At which strain along [111] under uniaxial stress does PbSe (rock salt) reach a density of 8.093 g/cm³, to within 0.005 g/cm³? This is settled by r2SCAN calculations run in the unnamed plane-wave code. Runs can be done at -3.6, -2.4, -1.2 and 0 % only.

At 0 %, the first calculation returns 8.062 g/cm³.

Current result is too low, and stretching a crystal usually lowers its density. That points to −1.2 %, which comes out at 8.093 g/cm³. Close enough to 8.093 g/cm³. Done after two runs.